Determination of the biaxial strain in the (0001) plane at which Dy (hcp) attains a prescribed density

The aim is to find the biaxial strain in the (0001) plane that brings the density of Dy (hcp) to 10.01 g/cm³, within 0.02 g/cm³. This is done by a sequence of calculations with LDA in VASP 6.6.1. The settings open to calculation are restricted to -1, -0.5, 0, +0.5 and +1 %.

The search is begun at 0 %, where 9.83 g/cm³ is obtained.

Because the current result is too low and stretching a crystal usually lowers its density, the search proceeds to -1 %. The value found there is 10.00 g/cm³.

The tolerance is thereby met, and no further runs are needed.